Which of the crystals that contain niobium has the elastic constant C11 we are after?

Among 15 crystals that contain niobium, we calculate the elastic constant C11 of one candidate at a time with MACE-MPA-0 in MACE, looking for one within 20.0 GPa of 654.5 GPa. From previous calculations, the candidates have these values of volume per atom:

```
candidate   structure  volume per atom (Å³)
ZrTi2NbO8       I-4m2                 12.33
CsKNb2O6       P4/mmm                 13.97
RbLiNb2O6          R3                 16.96
TaNb4N5         P-6m2                 10.91
TaNbGe2          R-3m                 17.86
NbN            I4_1md                 11.00
Na3LiNb4N8       R-3m                 12.03
LaNbSi2O8       I-4m2                 12.25
ErNbC2           R-3m                 13.12
Nb2Co2SiGe      P-4m2                 15.51
TaNbSi           P3m1                 17.24
TiNbCu4         F-43m                 13.93
Nb6InSn          Pm-3                 19.03
TaNb2Co8Mo        R3m                 12.62
NbCo6Mo        P4/mmm                 12.05
```

Past results for crystals that contain niobium point the way, since a larger volume per atom in these crystals has mostly come with a lower elastic constant C11.

1. The first candidate is TaNbGe2, with an elastic constant C11 of 222.2 GPa.
2. Since the value falls short, we look for a smaller volume per atom and choose TaNb4N5, with 10.91 Å³. Its result is 660.6 GPa.

That settles it: this crystal is the one we were after.